At which pressure does the volume per atom of In2O3 (Ia-3) come to 12.76 Å³, to within 0.05 Å³? This is answered here by MACE-MPA-0 calculations using MACE 0.3.16. Calculations are available only at the settings 0, 3, 6, 9 and 12 GPa.

The search is begun at 0 GPa, where 13.65 Å³ is found.

So far the value is too high. It is known that pressure lowers the volume per atom, and the search is therefore moved to 3 GPa, where 13.39 Å³ results.

A linear estimate from the last two results places the target near 10.3 GPa. The closest setting available is 9 GPa, which yields 12.94 Å³.

A straight line through the last two runs reaches the target at about 11.4 GPa. The nearest available setting, 12 GPa, gives 12.74 Å³.

Agreement with the target within the tolerance is reached, and the search is closed, four runs having been made.